The question addressed here is at which share of P replaced by N the lattice parameter a of In4AsP3 (P-43m) equals 5.9102 Å to within 0.0300 Å. Calculations with PBEsol in VASP are used to answer it. The available runs are restricted to the settings 0, 33.3, 66.7 and 100 %.

At 66.7 %, the first run yields 5.4806 Å. This is below the target, and a single run does not show in which direction to move. A second run is therefore made at 0 %. It gives 5.9301 Å. The result agrees with the target of 5.9102 Å within the tolerance, so no further run is needed.